**Pressure required for a given lattice parameter a of CaAg2S2 (P-3m1)**

Question: at which pressure does the lattice parameter a of CaAg2S2 (P-3m1) reach 4.035 Å, within 0.010 Å? Calculations with PBEsol in VASP are used to answer it. For this search, runs are limited to 0, 5, 10 and 20 GPa.

At 5 GPa, the first calculation yields 4.055 Å.
20 GPa is chosen next because the value so far is too high and pressure usually shortens the lattice parameters. It gives 3.916 Å.
With the target bracketed by 5 GPa and 20 GPa, the setting 10 GPa is tried next and gives 3.999 Å.
Neither 5 GPa nor 10 GPa reaches the tolerance, although the target of 4.035 Å lies between their results and the two settings are neighbours. The search therefore ends without a match. Closest: 5 GPa, with 4.055 Å. By linear interpolation, the target would be reached at about 6.8 GPa.